Using Stillinger-Weber in LAMMPS, we searched for the pressure at which the lattice parameter a of ZnS (P6_3mc) came to 3.806 Å, within 0.005 Å. Runs were possible only at the settings 0, 2, 4, 6 and 8 GPa, so the calculations were limited to these values.

A first run was made at 2 GPa. It gave 3.795 Å. At this point the value was too low. From physics, pressure usually shortens the lattice parameters. Following this, 0 GPa was run next and gave 3.822 Å. In the end no available setting worked. The target, 3.806 Å, was between the values from 0 GPa and 2 GPa, and both missed the tolerance. The best of these was 2 GPa at 3.795 Å. A linear fit between the two results suggested about 1.2 GPa.